### Screening crystals that contain tin for a set value of effective electron mass

Among 15 crystals that contain tin, one is sought whose effective electron mass equals 0.16 mₑ to within 0.02 mₑ. Candidates are calculated one by one with r2SCAN in GPAW.

The table lists the band gap of each candidate, taken from earlier calculations.

```
candidate             band gap (eV)
TaSn2BiO6 (R-3)                 2.2
SrSnO3 (Pnma)                   2.6
SrTi2SnO6 (Fm-3m)               1.7
Cs2Sn2BrCl5 (I4/mmm)            0.8
Si4GeSn (C222_1)                0.6
SnSiO4 (I-4)                    4.1
ZnSnN2 (Pna2_1)                 0.6
SiGeSn2O8 (Cmm2)                2.3
Cs2SnBr2Cl4 (I4/mmm)            2.5
SnPb5TeSe5 (P3m1)               0.5
Si3SnO8 (P3)                    4.2
SnO2 (C2/c)                     1.8
Zn3SnSe2S2 (Cmm2)               0.7
ZrSnPb2O6 (P4mm)                2.8
TiSn3O8 (P3m1)                  3.2
```

For crystals that contain tin, earlier results indicate that the effective electron mass is mostly larger where the band gap is larger. This serves as a guide.

1. ZnSnN2 is calculated first and gives an effective electron mass of 0.07 mₑ.
2. This is too low, so a crystal with a larger band gap is next: Cs2Sn2BrCl5, with 0.8 eV. It gives 0.15 mₑ.

This crystal is the one sought, and the search ends.